The question is which biaxial strain in the (001) plane brings the in-plane stress of ZrTiZn2O6 (C2/m) to 2.2 GPa, within 0.4 GPa. Each run uses PET-OMat-S in UPET. Runs can be made at -2, -1, +1 and +2 % and at no other settings.

The search starts at −2 % and gets −4.4 GPa. The current value is too low. As more stretching needs more tensile stress, the search steps to −1 % and obtains −2.2 GPa. The last two runs, joined by a straight line, point to about +1.0 %. +1 % is the closest available and gives 2.1 GPa. The result lies within tolerance, and the search is complete after three runs.